# Minimum direct gap of WMoSe2S2 (P-6m2) as a function of strain along [1-100] under uniaxial stress

For WMoSe2S2 (P-6m2), the strain along [1-100] under uniaxial stress is sought at which the minimum direct gap equals 0.830 eV, with a tolerance of 0.005 eV. The values are obtained from calculations with LDA in SIESTA 5.4.2. Results can be obtained at -1, -0.5, 0, +0.5 and +1 %, and at no other settings.

A first calculation is carried out at 0 % and returns 0.870 eV. This value is too high, and a single run does not indicate in which direction to proceed. A second run is therefore made at +1 %, giving 0.818 eV. As the target falls between the results for 0 % and +1 %, the next calculation is performed at +0.5 %, an intermediate setting. It returns 0.844 eV. The target of 0.830 eV is bracketed by the results for +0.5 % and +1 %, which are neighbours among the available settings, and neither is within the tolerance. The setting +1 % comes nearest, with 0.818 eV, and a straight-line interpolation suggests that the target corresponds to about +0.77 %.

For reference, the runs are tabulated below in the order of their execution.

```
strain (%),minimum direct gap (eV)
0,0.870
1,0.818
0.5,0.844
```